### Determination of the biaxial strain in the (111) plane at which AlRu (CsCl type) attains a specified volume per atom

At what biaxial strain in the (111) plane does the volume per atom of AlRu (CsCl type) reach 12.78 Å³, within 0.02 Å³? Calculations with PBEsol in Quantum ESPRESSO are used to answer this. Only the settings -2.25, -1.5, -0.75 and 0 % may be used for the runs.

Starting at 0 %, one obtains 13.17 Å³. Given that stretching a crystal usually gives it more volume, a value that is too high points towards -0.75 %. The run at that setting gives 13.04 Å³. Linear estimation from the last two runs suggests -2.25 %. Taking the nearest available setting, -2.25 %, one obtains 12.79 Å³. That result lies within the tolerance, and the search is complete.